This section determines the biaxial strain in the (001) plane that gives CdCu2SnO4 (C2/m) a density of 5.99 g/cm³, within 0.01 g/cm³, from MACE-MPA-0 calculations in MACE 0.3.16. The available settings are limited to -1.5, -0.75, 0, +0.75 and +1.5 %.

A first run at 0 % gives a value of 5.94 g/cm³.

So far the result is too low. From physics, stretching a crystal usually lowers its density. This points to -0.75 %, and the run gives 5.99 g/cm³.

The search therefore ends after two runs, since the result falls within the tolerance.